Among 12 crystals that contain sulfur, one is to be found whose minimum direct gap equals 1.98 eV within a tolerance of 0.20 eV. The candidates are calculated one after another, with PBEsol in GPAW 26.7.0. The crystal structures had been relaxed with r2SCAN before these calculations were made.

Values of mean atomic mass, already available for all candidates, are listed here.

| candidate | structure | mean atomic mass (u) |
|---|---|---|
| HfZnCu2S4 | I-4 | 62 |
| Sc2BeP2S | P-6m2 | 32 |
| MgAg2HgAs2S6 | P1 | 65 |
| BePb2SeS2 | P3m1 | 94 |
| ZnS | P3m1 | 49 |
| CaSO4 | Cmcm | 23 |
| LiNbS3 | R3c | 39 |
| NaHSO4 | P2_1/c | 17 |
| Zn4SeS3 | Pmm2 | 55 |
| Zn3BeS4 | P3m1 | 42 |
| ZnCd5S6 | C2/m | 68 |
| Na3AsS4 | I-42m | 34 |

Earlier results for crystals that contain sulfur show that those with a higher mean atomic mass mostly have a smaller minimum direct gap. This is used to guide the choice of the next candidate. ZnCd5S6 is calculated first. The result is 0.55 eV. The value lies below the target. A candidate with a lower mean atomic mass is therefore needed, and ZnS, with 49 u, is calculated, giving 2.02 eV. This crystal is therefore the one sought, and the search is ended.